Screening films that contain chlorine for a target ionisation energy

Which of 9 films that contain chlorine has an ionisation energy of 5.6 eV, within 0.1 eV? We calculate the ionisation energy for one candidate at a time with r2SCAN in VASP. The structures used here come from an earlier relaxation with PBE.

Earlier calculations provide the band gap for all candidates, as listed here.

```
candidate      crystal structure                     film  band gap (eV)
Sr3Cl2F4(111)                  –  10 Å, Cl at the surface          5.856
KNaCl2(11-20)               R-3m                   10.6 Å          5.077
YClO(100)                 P4/nmm                    9.8 Å          4.880
KCl(110)               CsCl type                   16.3 Å          5.056
CsClO3(100)               Pmn2_1                    6.6 Å          6.000
NaCl(110)              rock salt                   18.1 Å          5.144
Rb2BrCl(110)              P4/mmm                   14.5 Å          4.656
LiCl(10-10)             wurtzite                    3.4 Å          6.814
CsRbClF(110)                P4mm                    9.5 Å          5.219
```

For films that contain chlorine, earlier results link the two properties. Those with a larger band gap mostly have a higher ionisation energy. The next candidate is chosen on this basis.

1. We start with KCl(110). It gives 5.9 eV.
2. This is too high. So a crystal with a smaller band gap is next: YClO(100), with 4.880 eV. It gives 6.2 eV.
3. Against the rule of thumb, YClO(100) moved away from the target. Other factors than band gap matter too. We go on. A smaller band gap should bring the value down, so we try Rb2BrCl(110) (4.656 eV) and find 5.7 eV.

This crystal meets the target of 5.6 eV. The search ends here.